To find the biaxial strain in the (0001) plane at which the effective hole mass of K4BrCl3 (R-3m) comes to 2.30 mₑ, give or take 0.02 mₑ, I did a series of r2SCAN runs in the unnamed plane-wave code. I have 0, +1, +2 and +3 % to choose from when setting up runs, and nothing in between.

The first run, at +1 %, gives 2.40 mₑ.

The value is above the target. To see which direction lowers it, I ran +3 % next and got 2.61 mₑ.

By a straight line through the two latest results the target lies at about 0.0 %. At 0 %, the closest available, I get 2.29 mₑ.

The target of 2.30 mₑ is met within the tolerance, and the search stops.